The question was at which biaxial strain in the (010) plane the band gap of ScHS2 (Cmc2_1) would be 1.125 eV, with a tolerance of 0.004 eV. It was answered by runs with PBE+D3(BJ) in VASP. Only the settings 0, +0.5, +1 and +1.5 % were open to calculation.

The first run, at 0 %, gave 1.096 eV. The first run, at an extreme setting, had fallen short of the target. With only one direction open, +0.5 % came next. Its result was 1.125 eV. With this value inside the tolerance, the search was complete after two runs.